Among 8 crystals of four elements, a crystal with a band gap of 2.2 eV within 0.1 eV is sought. The band gap is calculated for one candidate at a time, with mBJ in VASP 6.6.1. The crystal structures had been relaxed beforehand with PBE. The table below lists the known mean atomic mass of each candidate.

| candidate | structure | mean atomic mass (u) |
|---|---|---|
| Al2GaIn2Sb5 | Cm | 96.21 |
| LuAgSO | I-4m2 | 82.72 |
| LiTa2HO6 | R3 | 46.58 |
| Ca2TaBiO6 | Pmm2 | 56.61 |
| SiGeSn2O8 | P-1 | 38.84 |
| Sc2GaInSe6 | R3 | 74.83 |
| KScHf2O6 | Pmm2 | 53.70 |
| Al5Sb2As2P | Cm | 55.92 |

Among crystals of four elements, a higher mean atomic mass has mostly gone with a smaller band gap in earlier results. The choice of candidate is guided by this. Calculation of the first candidate, LiTa2HO6, yields 4.7 eV. As the last value lies above the target, Sc2GaInSe6, with a higher mean atomic mass of 74.83 u, follows. It yields 1.0 eV. As the last value lies below the target, Ca2TaBiO6, with a lower mean atomic mass of 56.61 u, follows. It yields 2.9 eV. For the target of 2.2 eV, the mean atomic mass of the wanted crystal is placed between 56.61 u and 74.83 u by the results so far and the search rule. No remaining candidate was found in this range. Of the three runs made, the closest result was given by Ca2TaBiO6, at 2.9 eV.